Search over biaxial strain in the (010) plane for a wanted band gap of MgSiN2 (Pna2_1)

The band gap of MgSiN2 (Pna2_1) is to reach 4.872 eV within 0.020 eV. The biaxial strain in the (010) plane needed is found by calculations with r2SCAN in the unnamed code. Calculations can be run at -1, 0, +1 and +2 % and at no other settings.

The first run, at 0 %, gives 4.777 eV. The result is too low, but a single run does not give the direction. At +2 %: 4.546 eV. A straight line through the last two results points to about -0.8 %. The nearest setting, -1 %, gives 4.878 eV. The search is complete after three runs, as this result lies within tolerance.

Runs in chronological order:

```
strain (%)  band gap (eV)
0                   4.777
2                   4.546
-1                  4.878
```